### Finding the biaxial strain in the (0001) plane that gives Sb2Te3 (R-3m) a chosen in-plane stress

For Sb2Te3 (R-3m), the task is to find the biaxial strain in the (0001) plane at which the in-plane stress equals 0.88 GPa to within 0.20 GPa. The runs below are PBE+D3(BJ) calculations done in VASP 6.6.1. The runs can only be made at the following settings: -3, -1.5, +1.5 and +3 %.

We start at -1.5 %. This gives -1.13 GPa. At this point the value is too low. It is known that more stretching needs more tensile stress, so the search moves to +3 %. The result there is 1.92 GPa. A linear estimate from the last two runs puts the target near +1.5 %. The nearest setting we can use is +1.5 %. It gives 1.01 GPa. Since this is close enough to 0.88 GPa, the search is complete.